We want the biaxial strain in the (001) plane at which MnFe2CoB2 (Cm) has a mean nearest-neighbour distance of 2.116 Å. A deviation of up to 0.002 Å is acceptable. The calculations use PBE in VASP 6.6.1. The allowed settings are -1.6, -0.8, 0, +0.8 and +1.6 %, and no others.

We begin at 0 %. The result is 2.130 Å. We have a value that is too high. It is known that stretching a crystal usually moves its atoms apart. That points the search toward -1.6 %. With -1.6 % we obtain 2.113 Å.

The results at -1.6 % and 0 % bracket the target. The next run is at -0.8 %, between the two. This gives 2.121 Å. Look at the neighbouring settings -1.6 % and -0.8 %. Their results bracket 2.116 Å. Both miss the tolerance. The best available choice is -1.6 %, at 2.113 Å. Interpolating linearly gives an estimate of about -1.30 %.